The task is to find the pressure at which Zn4TeSe3 (P-43m) has a lattice parameter a of 5.60 Å, within 0.01 Å. I use Stillinger-Weber in LAMMPS 22 Jul 2025 for the calculations. Keep in mind that the calculations cover just 0, 2, 4 and 8 GPa. Values in between were not computed.

I start at 0 GPa and get 5.79 Å. The current result is too high. I use the fact that pressure usually shortens the lattice parameters to choose the side, and run 4 GPa. The result is 5.69 Å. According to a linear estimate from the last two runs, about 7.6 GPa should hit the target. The nearest available choice is 8 GPa. It yields 5.60 Å. Close enough: the search finishes here, after three runs in total.